The question here is at which share of Br replaced by Cl the refractive index of SrHBr (P4/nmm) reaches 1.94, to within 0.01. We answer it with PBE calculations in VASP. The set of possible runs is fixed: 0, 25, 50, 75 and 100 %.

A first calculation at 0 % yields 1.97. The first run used the setting at one end of the range, and its value came out too high. That leaves only the settings on one side, so 50 % is tried next. It gives 1.91. On a straight line through the two most recent points, the target would be met at about 25 %. The closest available setting, 25 %, gives 1.94. This meets the target of 1.94 within the tolerance, so no further runs are needed.